Search over 10 crystals of space group Cm for a minimum direct gap of 1.57 eV, within 0.10 eV. Method: r2SCAN+rVV10. Program: the unnamed code. One candidate per run. The crystal structures come from an earlier relaxation with PBEsol.

Candidates and their known mean atomic mass:

| candidate | mean atomic mass (u) |
|---|---|
| TaVAl2O8 | 34 |
| Zn5Cd5Te8S2 | 99 |
| CdPbSe2 | 119 |
| CdPbS2 | 96 |
| Pb2Bi2Te5 | 163 |
| Zr3Ti2Pb5O15 | 66 |
| CdPbTe2 | 144 |
| TaNbAl2O8 | 38 |
| ZnHgPb2S4 | 101 |
| TaAl2SbO8 | 40 |

For crystals of space group Cm, earlier results indicate that the minimum direct gap is mostly smaller where the mean atomic mass is higher. The search uses this to decide which candidate to try. First candidate: Pb2Bi2Te5, with 0.32 eV. Too low, so the search moves to a lower mean atomic mass. CdPbSe2 has 119 u and gives 1.52 eV. That matches 1.57 eV. Search done after two runs.